Our target is a mean nearest-neighbour distance of 2.655 Å, within 0.030 Å, among 13 crystals of space group P-1. The mean nearest-neighbour distance is calculated one crystal at a time with PET-OMat-S in UPET.

For each candidate we already know the mean atomic mass, shown in the table below.

| candidate | mean atomic mass (u) |
|---|---|
| Ba2LaRuO6 | 61.06 |
| NaMnO2 | 27.48 |
| Ta2NbVSe8 | 94.79 |
| CuWO4 | 51.90 |
| ReSb4 | 134.65 |
| NaVH3O | 15.49 |
| Ta2NiO6 | 57.40 |
| Sc2AlGaN4 | 30.33 |
| Li2NiW2O8 | 43.71 |
| Li2CuW2O8 | 44.08 |
| Rb3AgAu2C6N6 | 50.80 |
| ZrHfTi2Si4 | 59.72 |
| V4HCl | 40.04 |

The choice is guided by earlier results for crystals of space group P-1, in which those with a higher mean atomic mass mostly have a larger mean nearest-neighbour distance.

Our first calculation, for ZrHfTi2Si4, gives 2.541 Å. Since the result is below the target, we pick Ba2LaRuO6, with a higher mean atomic mass of 61.06 u. Result: 2.184 Å. The result for Ba2LaRuO6 moved away from the target, against the rule of thumb, so the mean atomic mass is not all that counts. We carry on with the search. Since the result is below the target, we pick Ta2NbVSe8, with a higher mean atomic mass of 94.79 u. Result: 2.548 Å. The value is too low. Going to a higher mean atomic mass, the next candidate is ReSb4 at 134.65 u, giving 2.676 Å. So this is the crystal we wanted, and the search ends here.